Which of these 14 crystals of space group P-4m2 has a band gap of 2.13 eV, give or take 0.10 eV? One candidate at a time, rSCAN calculations in GPAW answer that. Structures came from an earlier relaxation with PBEsol. For all candidates, the mean atomic mass is known beforehand:

```
candidate,mean atomic mass (u)
Cs2Pb2Br3Cl3,102.6
ScTaO4,48.3
YTaO4,55.6
YNbO4,41.0
AlInP2,50.9
Al4Bi3As,101.2
AlGaIn2P4,56.3
ZrTiO4,33.8
GaInN2,53.1
LuTaS4,80.7
Cd4Te3Se,113.9
Zn4Te3Se,90.4
SiPbC2,64.8
InAuSb2,138.8
```

Among crystals of space group P-4m2, a higher mean atomic mass mostly goes with a smaller band gap, at least in earlier results. That is a useful guide here. First up is AlInP2, which gives 1.91 eV. Too low. Moving to a lower mean atomic mass, the next candidate is YNbO4 at 41.0 u, giving 2.08 eV. With that, the search is over, since this crystal meets the target within tolerance.